Among 11 crystals that contain boron, a crystal with a minimum direct gap within 0.1 eV of 1.5 eV is sought. Each candidate is calculated in turn with r2SCAN, using GPAW 26.7.0. Earlier calculations give the mean nearest-neighbour distance for every candidate, as shown in the following table.

```json
[
  {"candidate": "Al5BP6", "structure": "P3m1", "mean nearest-neighbour distance (Å)": 2.27},
  {"candidate": "ScAl2B5As8", "structure": "Cm", "mean nearest-neighbour distance (Å)": 2.18},
  {"candidate": "GaBP2", "structure": "P3m1", "mean nearest-neighbour distance (Å)": 2.09},
  {"candidate": "AlB3N4", "structure": "P-4m2", "mean nearest-neighbour distance (Å)": 1.63},
  {"candidate": "SrAl2B2Se7", "structure": "R32", "mean nearest-neighbour distance (Å)": 2.12},
  {"candidate": "Ga2BAs3", "structure": "P3m1", "mean nearest-neighbour distance (Å)": 2.27},
  {"candidate": "AlBP2", "structure": "P-4m2", "mean nearest-neighbour distance (Å)": 2.12},
  {"candidate": "ScAlBN3", "structure": "P-3m1", "mean nearest-neighbour distance (Å)": 1.76},
  {"candidate": "AlB3N4", "structure": "P-43m", "mean nearest-neighbour distance (Å)": 1.64},
  {"candidate": "VBO4", "structure": "I-4", "mean nearest-neighbour distance (Å)": 1.50},
  {"candidate": "InBN2", "structure": "P-4m2", "mean nearest-neighbour distance (Å)": 1.78}
]
```

For crystals that contain boron, earlier results indicate that the minimum direct gap is mostly smaller where the mean nearest-neighbour distance is larger. The choice of candidates follows this.

The first candidate is GaBP2, with a minimum direct gap of 1.2 eV. This lies below the target. With its smaller mean nearest-neighbour distance of 1.78 Å, InBN2 is calculated next and gives 1.1 eV. The result for InBN2 moved away from the target, against the rule of thumb, so the mean nearest-neighbour distance is not all that counts. The search continues. Being below the target, this calls for a smaller mean nearest-neighbour distance. AlB3N4 (P-43m), at 1.64 Å, gives 4.2 eV. A linear estimate from the last two results places the target near a mean nearest-neighbour distance of 1.76 Å. The closest remaining candidate is ScAlBN3, at 1.76 Å, with 1.5 eV. This result lies within the tolerance, so this crystal is the one looked for.